We ask at which pressure the lattice parameter c of LiTa2AgS6 (Cmmm) reaches 4.6921 Å, within 0.0020 Å, and answer this with PBEsol calculations in VASP. Runs are available at 0, 1.5, 3, 4.5 and 6 GPa and at no other settings.

Our first calculation was done at 0 GPa. It yields 4.7155 Å. The value so far is too high. Since pressure usually shortens the lattice parameters, the next run moved to 3 GPa, which gave 4.6908 Å.

The result falls within the tolerance, so this setting is the one we keep. For exactly 4.6921 Å, interpolating between the runs gives a setting of about 2.84 GPa.